# Screening crystals of space group P1 that contain oxygen for a target band gap

Question: which of 11 crystals of space group P1 that contain oxygen has a band gap of 4.9 eV, within 0.1 eV? The band gap is calculated for one candidate at a time with PBEsol in SIESTA.

For guidance, the table gives the already known mean atomic mass of every candidate.

```
candidate,mean atomic mass (u)
SiGeSnO6,35.05
Cs4H4Se3SO16,37.88
Mg2WMoH4O10,27.36
Hf3WO8,70.61
MgZnSn6O8,58.12
WMo3O12,41.48
Zr2HfTiO8,44.73
NaLi3B4O8,13.44
Mg3ZnCd2O6,38.26
HfSiGeO6,41.69
AlGa7C2O8,37.06
```

As earlier results for crystals of space group P1 that contain oxygen show, a higher mean atomic mass usually means a smaller band gap. Candidates are chosen with this in mind.

First up is Hf3WO8, at 0.0 eV. Since the result falls short, Mg2WMoH4O10 is chosen for its lower mean atomic mass of 27.36 u. Result: 3.9 eV. A straight line through the last two results puts the target at a mean atomic mass of about 16.27 u. Of the remaining candidates, NaLi3B4O8 comes nearest (13.44 u), and it gives 4.9 eV. Since this crystal fits, the search stops after three runs.